### Screening crystals that contain lithium for a specified minimum direct gap

It was to be found which of 13 crystals that contain lithium reaches a minimum direct gap of 6.03 eV, within 0.20 eV. For this, the candidates were calculated one at a time with PBE0@PBE, using GPAW. All structures used here had first been relaxed with PBEsol.

Known values of the mean atomic mass for all candidates are listed below.

| candidate | structure | mean atomic mass (u) |
|---|---|---|
| Li8GeO6 | R-3 | 14.9 |
| Li4ZrO4 | Cmcm | 20.3 |
| Li2TaSbO6 | R-3 | 41.3 |
| LiGaTe2 | I-42d | 83.0 |
| Li2TaNbO6 | C2 | 38.4 |
| LiBr | CsCl type | 43.4 |
| LiMg14SbO16 | P4/mmm | 22.7 |
| KLiTa2O6 | R3 | 50.4 |
| LiZnN | half-Heusler | 28.8 |
| KLiBi2O6 | R32 | 56.0 |
| Li2ZrMoO6 | R3 | 29.7 |
| Li6NbAsO8 | P2 | 21.1 |
| CsLiO | Cmcm | 51.9 |

For crystals that contain lithium, a higher mean atomic mass has been found in earlier results to go mostly with a smaller minimum direct gap. The choice was guided by this.

A value of 3.75 eV was obtained for CsLiO, the first candidate. Too low a result was obtained, and the next candidate, LiZnN, was picked for its lower mean atomic mass of 28.8 u. Its result is 2.54 eV. The rule of thumb did not hold for LiZnN: its result lies further from the target. So more than the mean atomic mass counts, and further candidates were calculated. To bring the result up, Li8GeO6 was taken next, as its mean atomic mass of 14.9 u is lower. It gave 6.71 eV. The last two results, joined by a straight line, reach the target at a mean atomic mass of about 17.2 u. The candidate nearest to this, Li4ZrO4 (20.3 u), gave 7.13 eV. Against the rule of thumb, Li4ZrO4 took the result further from the target. Evidently the mean atomic mass is not the only thing that matters, and the search went on. To bring the result down, LiMg14SbO16 was taken next, as its mean atomic mass of 22.7 u is higher. It gave 2.94 eV. Too low, so the search moved to a lower mean atomic mass, choosing Li6NbAsO8 at 21.1 u. It gave 6.07 eV. This lies within the tolerance, and the search was stopped after six runs, with this crystal as the result.